## Screening crystals of two elements for a target density

The target is a density of 17.35 g/cm³ within 0.40 g/cm³. Candidates are 13 crystals of two elements, calculated successively with PBEsol in VASP. Known values of mean atomic mass for all candidates are given below.

```
candidate   structure  mean atomic mass (u)
NbW4             Fmmm                   166
TiSi        NiAs type                    38
GaSb             Cmcm                    96
GaBi        NiAs type                   139
Li2O           rutile                    10
Cr2N            P-31m                    39
NaH          P6_3/mmc                    12
NbB              Cmcm                    52
Al4Rh3         I4/mmm                    60
GeSn4            R-3m                   109
Si5Sn           P-3m1                    43
NiP2             C2/c                    40
TiRh3      Cu3Au type                    89
```

Earlier results for crystals of two elements show that a higher mean atomic mass mostly goes with a higher density, which guides the choice.

The calculation begins with GeSn4 and yields 5.62 g/cm³.

This is too low, so a crystal with a higher mean atomic mass follows: NbW4 (166 u), giving 17.19 g/cm³.

The search stops here: this is the crystal sought.